### Using pressure to adjust the density of TiC (rock salt)

Calculations with MACE-MPA-0 in MACE 0.3.16 are used to answer one question: at which pressure does TiC (rock salt) reach a density of 4.93 g/cm³, within 0.01 g/cm³? Only a fixed set of settings can be run: 0, 2.5, 5 and 7.5 GPa.

Our first run is at 0 GPa. It yields 4.89 g/cm³. Here the result is too low. Since pressure raises the density, we can tell where to look rather than guess. The next run uses 5 GPa, and it yields 4.98 g/cm³. Following the straight line through the last two runs leads to about 2.2 GPa. So the next run is at 2.5 GPa, which yields 4.93 g/cm³. At 2.5 GPa we obtain 4.93 g/cm³, and the target is met. In total the search took three runs.